For HfTi4C2N3 (R3m), the question is which biaxial strain in the (0001) plane yields a mean nearest-neighbour distance of 2.172 Å, within 0.001 Å. The answer is sought through PET-OMat-S calculations performed with UPET. The admissible settings are limited to -1, -0.5, 0, +0.5 and +1 %.

At -0.5 %, the initial calculation yields 2.157 Å.

At this stage the result is too low. It is known that stretching a crystal usually moves its atoms apart. The search therefore moves to +0.5 %, where the value is 2.167 Å.

The straight line through the previous two results meets the target at about +1.00 %. Taking the nearest available setting, +1 %, the value obtained is 2.172 Å.

The value is sufficiently close to the target of 2.172 Å, and the search is complete after three runs.